The task is to find the strain along [11-20] under uniaxial stress at which Te (P3_121) has a density of 6.58 g/cm³, within 0.01 g/cm³, using PBE+D3(BJ) in VASP. Calculations are available only at -2, -1, 0, +1 and +2 %.

A first run at 0 % yields 6.61 g/cm³.

+1 % comes next and gives 6.58 g/cm³. It was chosen because the value so far is too high and stretching a crystal usually lowers its density.

The search therefore ends, since the result is within the tolerance.